Which of 15 crystals that contain indium has a mean nearest-neighbour distance of 3.041 Å, within 0.020 Å? I calculate the mean nearest-neighbour distance one candidate at a time with PBE+D3(BJ) in Quantum ESPRESSO 7.5. Below, I list the known mean atomic mass of every candidate.

```
candidate	mean atomic mass (u)
InBi2SbS6 (R3m)	84.69
InSe (P-6m2)	96.90
InBi2SbTe6 (R3m)	142.01
In2Te3 (P-3m1)	122.49
InS (zinc blende)	73.44
InAuI4 (P-3m1)	136.56
GaInS2 (P6_3mc)	62.17
GaInSbP (R3m)	84.32
LaIn3 (Cu3Au type)	120.84
In2PN (P-6m2)	68.66
In2Te3 (Imm2)	122.49
InSb3Te6 (Cm)	124.57
GaInS2 (P-6m2)	62.17
Ga3InSe3S (P3m1)	74.12
GaIn3Te2Se2 (P3m1)	103.42
```

For crystals that contain indium, earlier results show mean atomic mass and mean nearest-neighbour distance mostly rising together: a higher mean atomic mass usually means a larger mean nearest-neighbour distance. I pick candidates accordingly.

First, In2Te3 (Imm2): 2.788 Å.

Below the target, so the next candidate should have a higher mean atomic mass. InBi2SbTe6, at 142.01 u, gives 3.041 Å.

That puts it within the tolerance of the target, so this is the crystal sought, found after two runs.